## ZnGeN2 (P3m1): setting the mean nearest-neighbour distance by biaxial strain in the (0001) plane

The goal is the biaxial strain in the (0001) plane at which ZnGeN2 (P3m1) has a mean nearest-neighbour distance of 1.906 Å, to within 0.001 Å. Runs use PBE+D3(BJ) in CP2K 2026.2. Settings available for runs: 0, +0.75, +1.5 and +2.25 %. Intermediate values are not covered.

The search begins at 0 %, with a result of 1.888 Å. So far the result is too low. It is known that stretching a crystal usually moves its atoms apart, so +0.75 % is the next setting to try. It gives 1.894 Å. A straight line through the two latest runs hits the target near +2.25 %, so the next run is at +2.25 %. It gives 1.906 Å. This matches the target of 1.906 Å within tolerance. The search stops after three runs.